This search covers 11 crystals of space group C2/c. It seeks a minimum direct gap of 3.4 eV (tolerance 0.1 eV) and calculates it with PBE in VASP for one candidate at a time. For each candidate, the mean nearest-neighbour distance from earlier calculations is as follows.

| candidate | mean nearest-neighbour distance (Å) |
|---|---|
| KCrS2 | 2.50 |
| Mg3Ga2N4 | 2.03 |
| Li5ZrP3 | 2.54 |
| Ca3Ga2N4 | 2.13 |
| Li5HfP3 | 2.53 |
| Li5TiP3 | 2.45 |
| MgH2SeO5 | 1.49 |
| CaC2 | 1.70 |
| Ag3PO4 | 1.83 |
| HfSi2O6 | 1.67 |
| KSbS2 | 2.66 |

The choice is guided by earlier results for crystals of space group C2/c: where the mean nearest-neighbour distance is larger, the minimum direct gap is mostly smaller.

The first candidate is KSbS2. Its minimum direct gap comes out at 1.7 eV. The result falls short, so the search moves to a smaller mean nearest-neighbour distance: Ca3Ga2N4 (2.13 Å) yields 1.9 eV. Below the target. A smaller mean nearest-neighbour distance is tried with CaC2 (1.70 Å), which gives 2.7 eV. Too low, so next is MgH2SeO5, with its smaller mean nearest-neighbour distance (1.49 Å). It comes out at 3.4 eV. MgH2SeO5 hits the target of 3.4 eV with 3.4 eV, after four runs.